The task is to find, among 14 crystals that contain antimony, one whose maximum zone-centre phonon frequency without LO shift equals 187 cm⁻¹ within 9 cm⁻¹. Each candidate is calculated in turn with MACE 0.3.16 at the MACE-MPA-0 level. In the following table, the mean nearest-neighbour distance known from earlier calculations is shown for each candidate.

```
candidate     structure  mean nearest-neighbour distance (Å)
Ge2Sb2Te3S2          Cm                               2.6965
InAg2Sb            Pmma                               2.8664
AlIn4Sb2As3         R3m                               2.6859
Al2In4Sb3P3        P3m1                               2.5934
Al3Sb2AsP4          R3m                               2.4420
LiAg2Sb         Heusler                               2.9178
Al2Ga2Sb3P        P-4m2                               2.5870
In2BiSb             R3m                               2.8806
TmSb          rock salt                               3.0703
Mn2AlSb            P2_1                               2.5412
Nb3Sb2             R-3m                               2.8642
Ba10Al10InSb       Pmm2                               3.1831
Al5SbAs2P2        I-4m2                               2.4436
Y2Pt2BiSb           R3m                               2.8530
```

Earlier results for crystals that contain antimony show that a larger mean nearest-neighbour distance mostly goes with a lower maximum zone-centre phonon frequency without LO shift. This is used to guide the choice of candidates.

1. The search is begun with Mn2AlSb, for which 298 cm⁻¹ is obtained.
2. Too high a value calls for a larger mean nearest-neighbour distance, and Nb3Sb2, with 2.8642 Å, is calculated next, yielding 193 cm⁻¹.

This is the crystal that was sought, and the search ends after two runs.